## Adjusting the biaxial strain in its plane to obtain a given band gap in ZrHf2Se4S2 (single layer)

The aim here is to find the biaxial strain in its plane that gives ZrHf2Se4S2 (single layer) a band gap of 0.861 eV within 0.020 eV. All calculations were done with PBE in the unnamed code. Only -2, -1, 0, +1 and +2 % can be used as settings.

I started at 0 %, which gives 0.637 eV.

Because the result is too low and a single point gives no direction, the next run was at -1 %. It yields 0.513 eV.

A straight line through the last two runs reaches the target at about +1.8 %. The nearest available setting is +2 %, which gives 0.863 eV.

The value is within the tolerance, so the search was complete after three runs.